Tuning the mean nearest-neighbour distance of Ba2ZrTiO6 (P4/mmm) by strain along [110] under uniaxial stress

This section asks which strain along [110] under uniaxial stress gives Ba2ZrTiO6 (P4/mmm) a mean nearest-neighbour distance of 2.1543 Å, within 0.0010 Å, and answers it with PBEsol calculations in Quantum ESPRESSO. Calculations can be done at -3, -2, -1 and 0 % and at no other setting.

The first run, at 0 %, gives 2.1736 Å. It is known that stretching a crystal usually moves its atoms apart. With the current value too high, the search continues at -1 %, which yields 2.1677 Å. By a linear estimate from the last two runs, the target lies at about -3.3 %. The next run is at -3 %, the nearest available setting, and gives 2.1539 Å. With this value the target of 2.1543 Å is met, and no further run is needed.